This section describes a search for the strain along [001] under uniaxial stress at which the calculated uniaxial stress of Te5Se (C2) equals -0.134 GPa within 0.030 GPa. All runs used PBE+D3(BJ) as implemented in VASP. Runs are available at -1, -0.5, +0.5 and +1 % and at no other settings.

A calculation at +1 % gives a value of 0.287 GPa. The value obtained so far is too high. Since more stretching needs more tensile stress, the next run was made at +0.5 %, which gives 0.148 GPa. From the last two runs, a linear estimate puts the target at approximately -0.51 %. At -0.5 %, the closest available setting, the value is -0.152 GPa. This lies within the tolerance, and the search ends here.